The aim is a mean nearest-neighbour distance of 2.5019 Å for Si2Ge4SnPb (Fmm2), within 0.0020 Å. The biaxial strain in the (001) plane required is searched for with GFN1-xTB in tblite 0.8.0. No settings other than -4.5, -3, -1.5 and 0 % were considered in the runs.

At 0 %, the first run yields 2.5356 Å.

It is known that stretching a crystal usually moves its atoms apart. As the current value is too high, −1.5 % is run next and gives 2.5239 Å.

From the last two runs, a straight line suggests about −4.3 %. The closest setting available is −4.5 %, which yields 2.5018 Å.

With this, the tolerance is satisfied. In total, three runs were made.